At which biaxial strain in the (100) plane does the density of Zn5HgTe6 (Cm) reach 6.44 g/cm³, within 0.01 g/cm³? I answer this with PBEsol calculations in VASP 6.6.1. The available settings are -3, -2, -1 and 0 %, and I have no runs between them.

The run at 0 % comes first and gives 6.18 g/cm³. Because stretching a crystal usually lowers its density and the current value is too low, the next setting to try is -2 %. It gives 6.35 g/cm³. From a straight line through the last two points, the target should lie at about -3.1 %. The closest setting I can use is -3 %, and it gives 6.44 g/cm³. This is within the tolerance, so I stopped after three runs.